Finding the biaxial strain in its plane that gives Sb2Te2Se (single layer) the desired film height

The search described below seeks the biaxial strain in its plane at which Sb2Te2Se (single layer) has a film height of 6.48 Å, within 0.01 Å, with every run done with PBEsol in VASP. Runs are available at 0, +1, +2 and +4 % and at no other settings, which means the setting in question can only be one of these.

The search begins at 0 %, where the result is 6.61 Å. The first run sat at one end of the available settings, and its value came out too high. That left settings on one side only, so the search moved to +1 %, which gave 6.55 Å. Drawing a straight line through the two most recent points puts the target at roughly +2.2 %, and the run at +2 %, the nearest available setting, yields 6.48 Å. After three runs, the setting +2 % gives 6.48 Å and thus meets the target of 6.48 Å.